The question addressed was at what biaxial strain in the (001) plane the density of Ga2Au (antifluorite) would be 9.733 g/cm³, with a tolerance of 0.010 g/cm³. It was answered by a series of PBEsol calculations in the unnamed code. No settings other than -1.5, 0, +1.5 and +3 % could be used for the runs.

Starting at 0 %, the calculation gave a value of 9.915 g/cm³. The current value was too high, and because stretching a crystal usually lowers its density, the search turned to the side this implied. At +1.5 % the result was 9.815 g/cm³. A straight line through the last two results reached the target at about +2.7 %. The nearest available setting was +3 %, which gave 9.732 g/cm³. With 9.732 g/cm³ at +3 %, the target of 9.733 g/cm³ was met. In total, three runs were made.